**Which thickness of a film with (001) faces gives KF (rock salt) the wanted band gap**

At which thickness of a film with (001) faces does the band gap of KF (rock salt) reach 5.46 eV, within 0.01 eV? We answer this with LDA calculations in GPAW 26.7.0. All calculations use structures relaxed beforehand with PBEsol. Our setup supports runs at 5.3, 10.6, 15.9 and 21.2 Å only.

The search begins at 5.3 Å, with a result of 5.34 eV. The opening run at the extreme setting falls short of the target. This leaves settings on one side only, and 10.6 Å comes next, with a result of 5.45 eV. This lies within the tolerance of the target, so the search ends here.